This section finds the biaxial strain in the (0001) plane that gives Al2O3 (R-3c) a mean nearest-neighbour distance of 1.855 Å, within 0.001 Å. All runs used SevenNet-0+D3(BJ) as implemented in SevenNet. Only -0.8, 0, +0.8 and +1.6 % are available as settings for the runs.

The first run, at +1.6 %, gives 1.880 Å. It is known that stretching a crystal usually moves its atoms apart. The result so far was too high, so the next setting was +0.8 %. This gave 1.872 Å. A straight line through the last two runs reaches the target at about −0.90 %. The nearest available setting is −0.8 %, which gives 1.855 Å. The result is close enough to 1.855 Å, so no further runs were needed.